Reaching a chosen minimum direct gap in Al4Se3S (P3m1) by adjusting biaxial strain in the (0001) plane

Calculations with LDA (VWN) in FLEUR are used to determine the biaxial strain in the (0001) plane at which the minimum direct gap of Al4Se3S (P3m1) comes to 1.81 eV, within a tolerance of 0.03 eV. The structures used here were not relaxed with the same method but had been relaxed beforehand with PBE+D3(BJ). The calculations, however, can only be carried out at -0.8, 0, +0.8 and +1.6 %, and at no other settings.

We begin at 0 %, where the calculation yields 2.00 eV. The result is too high, but a single run leaves the direction open. A second calculation at −0.8 % gives 2.19 eV. A linear estimate from the last two runs places the target at roughly +0.80 %, so the next run is at the nearest available setting, +0.8 %. It gives 1.81 eV. This lies within the tolerance of the target, so the search ends here.